This entry identifies which of 10 crystals of space group Pmm2 has a degree of spin polarisation near the Fermi level of 89 %, within 2 %. It calculates the degree of spin polarisation near the Fermi level for one candidate at a time with r2SCAN in the unnamed plane-wave code. Before these calculations, a relaxation with PBEsol fixed the crystal structures. The candidates and their known mean atomic masses are as follows.

```json
[
  {"candidate": "CaMnAsBr", "mean atomic mass (u)": 62.5},
  {"candidate": "In2Co3Cu3Bi2", "mean atomic mass (u)": 101.5},
  {"candidate": "In2Co3Ag3Bi2", "mean atomic mass (u)": 114.8},
  {"candidate": "MnFeCo2Ni4", "mean atomic mass (u)": 57.9},
  {"candidate": "Ba2VCoO6", "mean atomic mass (u)": 48.1},
  {"candidate": "CaTiAsBr", "mean atomic mass (u)": 60.7},
  {"candidate": "Ba2VMnO6", "mean atomic mass (u)": 47.7},
  {"candidate": "MnNi6Pt", "mean atomic mass (u)": 75.3},
  {"candidate": "In2Co3Pd3Sn2", "mean atomic mass (u)": 96.3},
  {"candidate": "CoNiPd2", "mean atomic mass (u)": 82.6}
]
```

Earlier results for crystals of space group Pmm2 show that those with a higher mean atomic mass mostly have a lower degree of spin polarisation near the Fermi level. This guides the choice of candidates.

1. The search starts with MnNi6Pt, whose degree of spin polarisation near the Fermi level comes out at 72 %.
2. Since the value lies below the target, the search picks CaTiAsBr, whose mean atomic mass of 60.7 u is lower. It gives 88 %.

CaTiAsBr meets the target with 88 %, after two runs.